**A target density among crystals that contain ruthenium**

We want a crystal among 11 crystals that contain ruthenium whose density is 7.09 g/cm³ to within 0.30 g/cm³. Each candidate is calculated separately with PBE in GPAW.

Known values of mean atomic mass for all candidates:

| candidate | structure | mean atomic mass (u) |
|---|---|---|
| CuRu2P2I2 | F-43m | 83 |
| RhRu2 | C2/c | 102 |
| Ru4Ge3C | R3 | 79 |
| Al2NiRu | Heusler | 53 |
| PtRu3 | Cu3Au type | 125 |
| Ta3NbRu4 | I4/mmm | 130 |
| Al3Rh2Ru | Cmmm | 65 |
| Ru2Re | Cmcm | 129 |
| Ti3Al3RhRu5 | P4mm | 69 |
| YHfRu2 | P4/mmm | 117 |
| CoNi2RuSi8 | P4mm | 42 |

In earlier results on crystals that contain ruthenium, the density was mostly higher for those with a higher mean atomic mass. This trend guides the choice.

For PtRu3, the first candidate, the calculated density is 14.61 g/cm³. The result lies above the target. A crystal with a lower mean atomic mass comes next, Al2NiRu (53 u), and gives 6.90 g/cm³. The result meets the target, so this crystal ends the search.